## Locating a prescribed minimum direct gap within crystals of three elements

Among 11 crystals of three elements, one with a minimum direct gap of 3.856 eV, within 0.100 eV, is wanted. Calculations with r2SCAN+D3(BJ) in VASP treat one candidate at a time.

Previous calculations supply the formation energy for all candidates. They are listed below.

```
candidate  structure  formation energy (eV/atom)
Ge3Sb2O9      P6_3/m                      -1.707
Ga4Te3Se        P3m1                      -0.459
ZrSnS4          P2/m                      -1.158
Sn3Se4S2         P-1                      -0.484
GaCuCl4         P2/m                      -1.023
Sc3SbTe6         R3m                      -1.081
Sb4Se3S3        P2/m                      -0.280
Al3In2Sb5        R3m                      -0.199
Ga2SeS         P-6m2                      -0.740
Ga5InS6           Cm                      -0.800
MgGeO3           R-3                      -2.449
```

Among crystals of three elements, a higher formation energy has in earlier results mostly gone together with a smaller minimum direct gap. The search draws on this tendency.

The first candidate is Ga5InS6. Its minimum direct gap comes out as 1.991 eV. The next candidate, Ge3Sb2O9, has a lower formation energy of -1.707 eV/atom, since the last result was too low. It gives 3.866 eV. The tolerance is satisfied. The search ends with this crystal.